Candidate by candidate, PBE0 calculations in VASP 6.6.1 test 16 crystals that contain boron for a band gap within 0.200 eV of 6.341 eV. We take the structures as relaxed with PBEsol and do not relax them again.

The search can draw on the mean atomic mass, known for all candidates and listed below.

| candidate | structure | mean atomic mass (u) |
|---|---|---|
| GaBAs2 | P-4m2 | 57.6 |
| AlGaInB5N8 | Pm | 23.6 |
| Ga2InB2P5 | I-4m2 | 43.1 |
| In2B3N5 | C2 | 33.2 |
| BN | wurtzite | 12.4 |
| GaB3P2N2 | Amm2 | 24.0 |
| InBN2 | P3m1 | 38.4 |
| Al3BN4 | Pm | 18.5 |
| B2SbAs | P-4m2 | 54.6 |
| InBO3 | R-3c | 34.7 |
| InBN2 | I-42d | 38.4 |
| GaInB2N4 | Cm | 32.8 |
| ScGaB2N4 | Cm | 24.0 |
| GaBAsN | Cm | 42.4 |
| SmB3O6 | C2/c | 27.9 |
| BP | wurtzite | 20.9 |

Earlier results for crystals that contain boron show that those with a higher mean atomic mass mostly have a smaller band gap. This trend guides the choice of candidates. The first candidate is GaBAs2, and its band gap comes out at 1.779 eV. To raise the value, we try ScGaB2N4, with a mean atomic mass of 24.0 u, which is lower. It returns 4.212 eV. That is too low, so we pick a crystal with a lower mean atomic mass: Al3BN4, with 18.5 u. It gives 6.415 eV. This crystal fits the target, and the search finishes after three runs.